Matching a wanted minimum direct gap within crystals that contain gallium

Among 11 crystals that contain gallium, one with a minimum direct gap of 2.50 eV (tolerance 0.06 eV) is sought. Each candidate is calculated separately, PBE0@PBE in GPAW. Structures were relaxed beforehand with PBE.

The table lists the mean atomic mass, known beforehand, for each candidate.

```
candidate,mean atomic mass (u)
K3GaP2 (C2/c),41
Rb3GaP2 (C2/c),65
AlGaIn2N4 (Cm),48
Al2Ga3InP6 (Cm),47
AlGaO3 (R-3),29
GaInAsP (R3m),73
Al3GaIn2Sb6 (Cm),93
Cs3GaP2 (C2/c),88
YGaN2 (P3m1),47
Ga4InP5 (Imm2),55
AlGaIn2S6 (R3),52
```

For crystals that contain gallium, earlier results link mean atomic mass and minimum direct gap: where the mean atomic mass is higher, the minimum direct gap is mostly smaller. This sets the order of the search.

First candidate: Al3GaIn2Sb6, minimum direct gap 1.29 eV.

Too low, so a crystal with a lower mean atomic mass is next: GaInAsP (mean atomic mass 73 u). It gives 1.36 eV.

The result is too low. Moving to a lower mean atomic mass, Ga4InP5 at 55 u gives 2.64 eV.

Too high, so a crystal with a higher mean atomic mass is next: Rb3GaP2 (mean atomic mass 65 u). It gives 2.54 eV.

This crystal meets the target within the tolerance. The search stops here.